Calculations with r2SCAN in the unnamed code are used to find the isotropic strain that gives MgSe (rock salt) a band gap of 2.36 eV, with a tolerance of 0.03 eV. Runs are available at -4.33, -1.32, 0, +2.22 and +5.85 % and at no intermediate or further settings.

At 0 %, the first calculation gives 2.48 eV. The result is too high. A second run at +5.85 % is needed to see the direction of the change and gives 2.17 eV.

The straight line through the two most recent results crosses the target at about +2.3 %. At +2.22 %, the nearest setting available, the result is 2.37 eV. The result is within the tolerance, which ends the search. In total, three runs were needed.